This section looks for the strain along [001] under uniaxial stress at which the maximum zone-centre phonon frequency without LO shift of TiMo (Cmmm) comes to 235.37 cm⁻¹ (to within 0.50 cm⁻¹). The calculations use r2SCAN in VASP 6.6.1. Calculations can be run only at the following settings: -1.5, 0, +1.5 and +3 %.

At +1.5 %, the starting point, the result is 234.18 cm⁻¹. The result falls short of the target, but it does not tell us which way to go. A second run at −1.5 % gives 243.90 cm⁻¹. The results at −1.5 % and +1.5 % bracket the target. The next run is therefore at 0 %, between them, and yields 236.77 cm⁻¹. No available setting meets the tolerance. The neighbouring settings 0 % and +1.5 % give results on either side of 235.37 cm⁻¹, and the closest is +1.5 %, at 234.18 cm⁻¹. Interpolating linearly between them, the target would be reached at roughly +0.8 %.